Crystals that contain caesium: picking a crystal by its volume per atom

Find one of 15 crystals that contain caesium whose volume per atom is 41.847 Å³, within 0.900 Å³. You compute the candidates one after another using PBE in VASP 6.6.1. The mean atomic mass is known for all candidates and appears in the following table.

| candidate | structure | mean atomic mass (u) |
|---|---|---|
| Cs4NbInBr12 | R-3m | 94 |
| Cs2Sn2I3Cl3 | P-4m2 | 99 |
| CsMo2Se6 | Fd-3m | 89 |
| Cs2TiGe3O9 | P6_3/m | 45 |
| Cs3KSe6 | Cm | 91 |
| Cs3BiSbI9 | P3m1 | 134 |
| Cs2VTlF6 | Fm-3m | 64 |
| Cs2Zn3N2O | P6/mmm | 63 |
| CsNaS | P4/nmm | 63 |
| CsLiWO4 | F-43m | 55 |
| CsRbSnCl6 | F-43m | 61 |
| CsGaSO | Pmm2 | 63 |
| Cs5RbBr6 | P2/m | 102 |
| CsPbF3 | Amm2 | 79 |
| Cs3KAg2Bi2 | Pm | 134 |

We pick candidates with a simple rule that holds for crystals that contain caesium: a higher mean atomic mass usually comes with a larger volume per atom. For CsMo2Se6, the first candidate, you obtain 32.603 Å³. The value is too low. Next is Cs5RbBr6, whose mean atomic mass of 102 u is higher, and the result is 41.502 Å³. The value is close enough to 41.847 Å³, so this crystal is the answer.